The question is which strain along [100] under uniaxial stress gives Ta2Nb2AsP3 (Pmm2) a density of 9.141 g/cm³, to within 0.008 g/cm³. I answered it with r2SCAN calculations in VASP. Runs are only available at -2.4, -1.2, 0, +1.2 and +2.4 %.

At -1.2 % the result is 9.189 g/cm³.

So far the result is too high. Because stretching a crystal usually lowers its density, the setting moves to 0 %, which gives 9.146 g/cm³.

Close enough to 9.141 g/cm³, so that ends the search after two runs.